Tuning the band gap of Cu2WSe2S2 (Fmm2): a search over pressure

The aim is to find the pressure at which the band gap of Cu2WSe2S2 (Fmm2) reaches 0.96 eV, to within 0.03 eV. This is determined from calculations with PBE+D3(BJ) in VASP 6.6.1. Calculations are available only at 0, 2, 4 and 6 GPa.

The search begins at 0 GPa, which gives 1.17 eV. With the first result too high at an end of the range, only one side of the settings was left to try. Setting 4 GPa came next and yielded 0.70 eV.

On a linear estimate from the two latest runs, the target lies near 1.8 GPa. The nearest setting is 2 GPa, giving 0.96 eV. This lies within the tolerance, so the search ends here.